### Search among crystals of the Cu3Au type for a given transverse speed of sound

I am looking for a crystal among 11 crystals of the Cu3Au type whose transverse speed of sound is 1.928 km/s, give or take 0.070 km/s. Each candidate is calculated separately with PBE in SIESTA.

The candidates and their volumes per atom, taken from earlier calculations, are listed below.

\begin{tabular}{lr}
\hline
candidate & volume per atom (Å³) \\
\hline
PtIr3 & 14.8 \\
ZnAu3 & 17.3 \\
InPt3 & 16.7 \\
AlPt3 & 15.1 \\
TaRu3 & 14.8 \\
GaPt3 & 15.4 \\
MgAu3 & 18.0 \\
Pd3Sn & 16.6 \\
Ir3Si & 14.1 \\
Mg3In & 23.0 \\
Ni3Si & 10.8 \\
\hline
\end{tabular}

Earlier results for crystals of the Cu3Au type show that those with a larger volume per atom mostly have a lower transverse speed of sound. This relation guides the choice among the candidates.

Starting with PtIr3, I obtain a transverse speed of sound of 2.691 km/s. Since the result is above the target, I picked a crystal with a larger volume per atom: MgAu3, at 18.0 Å³. It gives 1.363 km/s. A linear estimate from the last two results points to a volume per atom near 16.6 Å³. The closest remaining crystal is Pd3Sn, at 16.6 Å³, which gives 2.146 km/s. The value lies above the target, which points to a larger volume per atom. The next candidate is ZnAu3, with 17.3 Å³, and it yields 1.180 km/s. That is too low, so the next candidate should have a smaller volume per atom. I chose InPt3, whose volume per atom is 16.7 Å³. It gives 1.882 km/s. This is the crystal I was looking for, so the search ends here.